The question here is which biaxial strain in the (001) plane brings the minimum direct gap of HfSnPb2O6 (P4mm) to 2.69 eV within 0.01 eV. It is answered with PBEsol calculations in VASP. At settings other than -1, -0.5, 0, +0.5 and +1 %, no runs could be done.

Starting at −1 % gives a value of 2.73 eV.

With the first run at the limit of the range and its value too high, only the settings on the far side were left to try. −0.5 % came next and gave 2.66 eV. The target of 2.69 eV lies between the results for −1 % and −0.5 %, which are neighbours among the available settings. Neither result is within the tolerance, so the search found no matching setting. The nearest is −0.5 % at 2.66 eV, and linear interpolation puts the target at about −0.71 %.